The question is which biaxial strain in the (100) plane brings the in-plane stress of Si2GeSnO8 (Cmm2) to 5.8 GPa within 0.8 GPa. It is answered by runs with rigid-ion Morse in LAMMPS. The available settings are limited to -1.6, -0.8, +0.8 and +1.6 %.

The first run, at -0.8 %, gives -4.6 GPa. So far the value is too low. It is known that more stretching needs more tensile stress. This points to +0.8 % as the next setting. The result is 4.1 GPa. The direction was right, but the step was too small. The next run is at +1.6 % and gives 7.9 GPa. The settings +0.8 % and +1.6 % are neighbours. The target 5.8 GPa lies between their results. Neither result is within the tolerance. The closest is +0.8 %, with 4.1 GPa. A straight line between the two results reaches 5.8 GPa at about +1.16 %.

Below is every run from this search, earliest first.

| strain (%) | in-plane stress (GPa) |
|---|---|
| -0.8 | -4.6 |
| 0.8 | 4.1 |
| 1.6 | 7.9 |